The task: find the biaxial strain in the (10-10) plane at which Al3InP4 (R3m) has a minimum direct gap of 1.68 eV, within 0.03 eV. We calculate with PBE in VASP. Here the calculation accepts only a few settings, namely -0.75, 0, +0.75 and +1.5 %.

The first run, at −0.75 %, gives 1.90 eV.

Our first choice is the setting at one end of the range, and the result is too high. Only one side is left to search. We continue with 0 %, which gives 1.89 eV.

The last step goes the right way but not far enough, so we move on to +1.5 %. It gives 1.62 eV.

Since 0 % and +1.5 % bracket the target, we try +0.75 %, which lies between them, and get 1.75 eV.

The search ends without a match. Between the neighbouring settings +0.75 % and +1.5 % the result crosses 1.68 eV, yet both miss the tolerance. +1.5 % gives the nearest value, 1.62 eV, and the crossing lies at about +1.15 % by linear interpolation.

All runs from the steps above appear below, listed in the order we made them.

| strain (%) | minimum direct gap (eV) |
|---|---|
| −0.75 | 1.90 |
| 0 | 1.89 |
| 1.5 | 1.62 |
| 0.75 | 1.75 |